Selecting a crystal by effective electron mass from a set of crystals of space group P2/m

Consider 15 crystals of space group P2/m. Using PBE in SIESTA, we calculate the effective electron mass candidate by candidate until one reaches 0.208 mₑ within 0.030 mₑ. The band gap of every candidate is already known from earlier calculations, and the values are collected in the following table.

| candidate | band gap (eV) |
|---|---|
| BaSrCa2F8 | 6.521 |
| ZnHgPb6Se8 | 0.868 |
| Ca4SnPbO8 | 1.728 |
| Zn4SiSnO8 | 1.650 |
| Mg8ZnCdO10 | 2.710 |
| MgZn4CdO6 | 0.691 |
| Sc5InN6 | 0.513 |
| Mg3ZnCdO5 | 2.030 |
| Sr4ZrHfO8 | 3.489 |
| Ba4SnPbO8 | 1.175 |
| Cd4SiSnO8 | 0.465 |
| NaLiIr2O4 | 1.303 |
| La4SeSO4 | 2.702 |
| Mg4SiSnO8 | 3.135 |
| LuYF6 | 7.153 |

Among crystals of space group P2/m, earlier results show that a larger band gap mostly goes with a larger effective electron mass. This trend helps us decide which candidate to try next. Beginning with Mg8ZnCdO10, we find 0.367 mₑ. The value lies above the target, so the next candidate should have a smaller band gap. We take Zn4SiSnO8, with 1.650 eV, and obtain 0.218 mₑ. This crystal is therefore the one we were looking for.